HfO2 (P2_1/c): finding the pressure that gives a chosen band gap

For HfO2 (P2_1/c), the band gap depends on the pressure. Runs with PBEsol in VASP 6.6.1 are used to find where it equals 4.35 eV, within 0.02 eV. Only the settings 0, 3, 6 and 9 GPa can be computed.

Starting at 0 GPa, we obtain 3.96 eV. With the first run at the edge of the range and its value too low, one side of the range is closed. The next run is at 3 GPa. Its value is 4.03 eV. The target is still ahead. The next setting, 6 GPa, gives 4.17 eV. By a linear estimate, the target lies at about 9.9 GPa. The closest setting we can use is 9 GPa, which gives 4.34 eV. This meets the target of 4.35 eV within the tolerance. The search stops after four runs.